### Pressure required for a given minimum direct gap of NaF (rock salt)

The target is a minimum direct gap of 6.3 eV for NaF (rock salt), to within 0.1 eV. The setting varied is pressure, and each run uses PBEsol in FLEUR. Relaxed structures served as input, obtained beforehand with r2SCAN. The data cover the settings 0, 3, 6 and 9 GPa and no others.

The first run, at 9 GPa, gives 7.1 eV. Too high a value at the very first setting, which lies at one end of the range, leaves settings on one side only. Of these, 3 GPa is tried next and gives 6.6 eV.

On a straight line through the previous two results the target falls at about −0.6 GPa. Running at 0 GPa, the nearest setting, gives 6.3 eV. That result meets the target of 6.3 eV within the tolerance, so no further runs are needed.